For MgZnO2 (C2/m), we vary the pressure until the lattice parameter c matches 5.118 Å to within 0.004 Å, calculated with r2SCAN in the unnamed plane-wave code. No setting other than 0, 2.5, 5, 7.5 and 10 GPa can be sampled.

Starting from 10 GPa, the calculation gives 5.097 Å. The value obtained so far is too low. It is known that pressure usually shortens the lattice parameters, so the search moves to 5 GPa and obtains 5.137 Å. Drawing a straight line through the last two results points to about 7.4 GPa. The run at 7.5 GPa, closest to this, gives 5.117 Å. The search is complete after three runs, since this value matches the target within the tolerance.